## Search over biaxial strain in the (110) plane for a given strain normal to the plane in Ca6SbAsN2 (Fm-3m)

PET-OMat-S calculations in UPET 0.3.1 are used to find at which biaxial strain in the (110) plane the strain normal to the plane of Ca6SbAsN2 (Fm-3m) equals −0.9 %, within 0.1 %. The accessible settings are limited to -2.4, -1.2, +1.2 and +2.4 %, and no intermediate values can be run.

Starting at −1.2 %, the result is 0.5 %. At this stage the value is too high. Given that a crystal that is stretched in a plane usually gets thinner across it, +1.2 % is the setting to try next, and it gives −0.5 %. Next, a linear estimate through the last two runs gives about +2.2 %, so the run is made at +2.4 %, the nearest available. It gives −0.9 %. This is within the tolerance of the target, and the search ends.